The task is to find the pressure at which the density of YSc2N3 (Immm) reaches 4.883 g/cm³, within 0.010 g/cm³. Each run is a PBE calculation in Quantum ESPRESSO. The set of permitted settings is limited to 0, 2, 4, 6 and 8 GPa.

The initial run is made at 0 GPa and gives 4.851 g/cm³.

2 GPa is chosen next because the value is too low and pressure raises the density. The calculation returns 4.904 g/cm³.

Between 0 GPa and 2 GPa the result passes the target of 4.883 g/cm³, but both values stay outside the tolerance and no further setting is available. The best result is 4.904 g/cm³, at 2 GPa. A straight line through the two results reaches the target at about 1.2 GPa.